Which of 9 crystals that contain lanthanum has a shear modulus of 15.4 GPa, within 2.0 GPa? We calculated the shear modulus with MACE-MPA-0 in MACE, one candidate at a time.

The candidates and their volume per atom, taken from earlier calculations, are given below.

| candidate | volume per atom (Å³) |
|---|---|
| CaLa2TiO6 (P2_1/c) | 13.814 |
| LaSc2GaO6 (R3) | 12.328 |
| LaYRu6B4 (P6/mmm) | 13.679 |
| LaCeBr6 (P-6) | 31.792 |
| LaGdTeO2 (P3m1) | 21.280 |
| La3InN (Pm-3m) | 26.784 |
| KLaSn2O6 (Fm-3m) | 13.705 |
| LaNbPb2O6 (C2/m) | 15.913 |
| La3Al2FeO9 (Cmmm) | 11.471 |

The choice of candidates followed a trend from earlier results for crystals that contain lanthanum. In these, the shear modulus mostly falls as the volume per atom rises.

The first candidate is KLaSn2O6. Its shear modulus is 86.2 GPa. The value is too high. The next candidate, LaCeBr6, has a larger volume per atom of 31.792 Å³ and gives 14.0 GPa. The result lies within the tolerance. This crystal is the one sought for a target of 15.4 GPa, found after two runs.